### Matching a required shear modulus among crystals of space group P4/mmm that contain oxygen

The search covers 15 crystals of space group P4/mmm that contain oxygen for a shear modulus of 99.8 GPa ± 3.0 GPa. Each candidate is calculated separately with PBEsol in the unnamed plane-wave code.

The table lists the formation energy of every candidate, taken from earlier calculations.

\begin{tabular}{lr}
\hline
candidate & formation energy (eV/atom) \\
\hline
Ba3ZrHf2O9 & -3.4116 \\
NaLaTi2O6 & -3.1299 \\
ScAlBi2O6 & -2.1151 \\
BaSrHf2O6 & -3.4023 \\
SrCaO2 & -2.8775 \\
Ti2GeSnO6 & -2.1739 \\
SrCaTa2O6 & -2.8999 \\
Ca3ZnO4 & -2.5750 \\
KSrNb2O6 & -2.8142 \\
BaSrTa2O6 & -2.9740 \\
ZnCdCu2O4 & -0.7216 \\
Ba2VInO6 & -2.4354 \\
ZrAl2PbO6 & -2.5832 \\
Sr6SiGeO2 & -1.4200 \\
SrAgO2 & -1.5519 \\
\hline
\end{tabular}

The choice is guided by earlier results for crystals of space group P4/mmm that contain oxygen: where the formation energy is higher, the shear modulus is mostly lower. Sr6SiGeO2 is calculated first and gives 40.7 GPa. To raise the value, BaSrHf2O6 (formation energy −3.4023 eV/atom, so lower) is tried: 103.0 GPa. The result is above target. Next is NaLaTi2O6, with a higher formation energy of −3.1299 eV/atom, giving 99.5 GPa. The target is met within the tolerance, and this crystal ends the search.